**Search for a target band gap among crystals of space group P3m1**

The search seeks, among 14 crystals of space group P3m1, one with a band gap of 2.60 eV to within 0.10 eV, calculating each candidate in turn with LDA in ABINIT. The crystal structures were relaxed beforehand with PBEsol. Each candidate's mean atomic mass, known in advance, is given below.

```
candidate  mean atomic mass (u)
ScAl2InN4                    34
Hf2Si3C5                     50
Al2PN                        25
AlB5N6                       14
Mg2SeS                       40
Hg2SeS                      128
Al4SbAs3                     57
In4SbAs3                    101
HfSi5C6                      33
YAl7N8                       24
Y2GaN3                       48
Ga4SbAs3                     78
SiSn2Pb                     118
Al3AsP2                      36
```

In earlier results for crystals of space group P3m1, those with a higher mean atomic mass mostly showed a smaller band gap. Candidates are chosen with this in mind. The first calculation, of Al4SbAs3, yields 0.47 eV. To raise the result, AlB5N6, with a lower mean atomic mass of 14 u, is calculated next: 3.09 eV. The last two results, joined by a straight line, point to a mean atomic mass near 22 u. Among those left, YAl7N8 at 24 u is closest, and it gives 2.56 eV. This crystal meets the criterion, and the search concludes after three runs.